Goal: an electron affinity of 4.439 eV, to within 0.040 eV. The candidates are 11 films that contain aluminium. PBEsol calculations in CP2K are run for one at a time. Before these calculations, the crystal structures had been relaxed with another method, r2SCAN. We start from earlier calculations. They give the following band gap for the candidates.

```
candidate,crystal structure,film,band gap (eV)
AlAs(110),zinc blende,4.0 Å,1.921
Al4GaSb5(100),Imm2,8.7 Å,0.691
Al2B3As5(100),C2,12.4 Å,0.838
Al2GaAs2P(11-20),P3m1,5.9 Å,0.366
Al2SbAs(11-20),P3m1,6.3 Å,0.593
Al2In3As3P2(11-20),R3m,8.3 Å,1.271
Al2Se3(010),Cc,10.0 Å,1.729
NbAlO4(001),C2/m,18.5 Å,3.172
LaAlO3(11-20),R-3c,8.0 Å,3.694
AlGaIn3P5(11-20),R3m,4.0 Å,1.940
AlGaAsN(11-20),R3m,3.6 Å,2.098
```

We can use a trend here. Earlier results for films that contain aluminium show that the electron affinity is mostly smaller where the band gap is larger. This points to the next candidate.

1. The search begins with Al2In3As3P2(11-20). It gives 4.081 eV.
2. Below target, so the search turns to a smaller band gap. Al2SbAs(11-20) has 0.593 eV and gives 4.464 eV.

With 4.464 eV, Al2SbAs(11-20) meets the target. In total, two runs were made.